## Finding the pressure at which NiAgAsCl (R3m) reaches a given Fermi velocity

The Fermi velocity of NiAgAsCl (R3m) depends on the pressure. We seek the setting that gives 3.13 ×10⁵ m/s, within 0.05 ×10⁵ m/s, using calculations with PBEsol in Quantum ESPRESSO. Calculations are available only at the following settings: 0, 5, 10 and 20 GPa.

Starting at 0 GPa, we obtain 2.87 ×10⁵ m/s. The first run was placed at one end of the range of settings, and its result came out too low. Only settings on one side are left to try, so the search moves to 5 GPa, which gives 3.15 ×10⁵ m/s.

This value is close enough to 3.13 ×10⁵ m/s, and the search is complete after two runs. If the value is taken to vary linearly between the runs, the target of 3.13 ×10⁵ m/s itself corresponds to about 4.64 GPa.